## Point defects in crystals that contain nitrogen screened by maximum gap near the Fermi level

The question was which of 12 point defects in crystals that contain nitrogen had a maximum gap near the Fermi level of 0.758 eV, within 0.100 eV. It was answered by PBE calculations in Quantum ESPRESSO 7.5, one candidate after another.

Earlier calculations had already given the distance to the site's neighbours for every candidate, as shown in the following table.

```
candidate   crystal structure                      defect  mean distance to neighbours (Å)
YAl2N3                  P-3m1  Zr-doped, cell of 24 atoms                            2.212
YGa6InN8                P-42m  Si-doped, cell of 32 atoms                            1.808
ScInN2                 P4/mmm  Ti-doped, cell of 32 atoms                            2.219
Si3GeSn2N8                 Pm                     12.5% C                            1.957
YScAlN3                  P3m1                    8.33% Se                            2.525
B3AsN2                     Cm  Be-doped, cell of 36 atoms                            1.622
MgSiN2                 Pna2_1                       25% B                            1.606
Si2N2O                 Cmc2_1  Ge-doped, cell of 30 atoms                            1.818
NbN                    I4_1md   S-doped, cell of 36 atoms                            2.361
NaNO3                     R32  Si-doped, cell of 45 atoms                            1.576
GaN               zinc blende   S-doped, cell of 32 atoms                            2.315
Ge3N4                   I-43d  Sb-doped, cell of 28 atoms                            2.090
```

For point defects in crystals that contain nitrogen, earlier results indicated that the maximum gap near the Fermi level is mostly smaller where the distance to the site's neighbours is larger. This was used to pick candidates. The search began with Si-doped YGa6InN8, whose maximum gap near the Fermi level came out as 1.135 eV. To bring the value down, a larger distance to the site's neighbours was needed. Ge-doped Si2N2O, with a distance to the site's neighbours of 1.818 Å, came next and gave 4.566 eV. Contrary to the rule of thumb, Ge-doped Si2N2O took the value further from the target. The distance to the site's neighbours alone did not decide the outcome, and the search went on. Since the value was too high, YScAlN3 with 8.33% Se was calculated next, as its distance to the site's neighbours of 2.525 Å was larger. The result was 0.315 eV. A linear estimate from the last two results placed the target near a distance to the site's neighbours of 2.451 Å. The closest remaining candidate was S-doped NbN, at 2.361 Å, which gave 0.269 eV. The result for S-doped NbN moved away from the target, against the rule of thumb, so the distance to the site's neighbours was not all that mattered. The search continued. To raise the value, a smaller distance to the site's neighbours was needed. Ti-doped ScInN2, with a distance to the site's neighbours of 2.219 Å, came next and gave 0.522 eV. From the last two results, a straight line pointed to a distance to the site's neighbours of about 2.087 Å. The remaining crystal closest to this was Sb-doped Ge3N4, with 2.090 Å. Its result was 0.805 eV. The value was within the tolerance, so this crystal was taken as the result of the search.